# Tuning the minimum direct gap of WS2 (P6_3/mmc) by number of layers

For WS2 (P6_3/mmc), we look for the number of layers that gives a minimum direct gap of 1.87 eV within 0.01 eV, using LDA calculations in GPAW 26.7.0 with local orbitals. We take the crystal structures as relaxed with rev-vdW-DF2 and do not relax them again. The setup permits runs at 1, 2, 3 and 5 layers. No intermediate or further settings enter the calculation.

At 1 layer, the first calculation yields 1.93 eV. An extreme setting opens the search, and its result exceeds the target. The remaining candidates therefore all lie on one side. The protocol now runs 2 layers and records 1.87 eV. The value falls within the tolerance. We stop the search.